Search over 11 crystals of 5 elements for a formation energy of -0.4350 eV/atom, within 0.0300 eV/atom. One PBE+D3(BJ) calculation per candidate, run in the unnamed code.

The table lists the volume per atom of each candidate, taken from earlier calculations.

| candidate | volume per atom (Å³) |
|---|---|
| As4Se2S2BrCl3 (Pm) | 23.26 |
| TaMo2SnSe6S2 (P-6m2) | 20.60 |
| Hf2WMoSe3S5 (Pm) | 20.15 |
| Al6In2Te2Se3S3 (P3m1) | 25.88 |
| Hf3Sn3Te5SeS6 (P31m) | 25.82 |
| Hf2TiWSe3S5 (Pm) | 20.56 |
| GaSb3Te2Se3S (Cm) | 27.23 |
| BiSb3Te2Se3S (Cm) | 28.47 |
| Al3GaIn4Se6S2 (P3m1) | 25.87 |
| Ga9In3Te2SeS9 (P31m) | 24.48 |
| BiSb3Te3Se2S (Cm) | 29.24 |

For crystals of 5 elements, earlier results link volume per atom and formation energy: where the volume per atom is larger, the formation energy is mostly higher as well. This sets the order of the search.

TaMo2SnSe6S2 is calculated first and gives -0.5632 eV/atom.

Too low, so a crystal with a larger volume per atom is next: As4Se2S2BrCl3 (volume per atom 23.26 Å³). It gives -0.4367 eV/atom.

This crystal is the one that was looked for, and the search ends.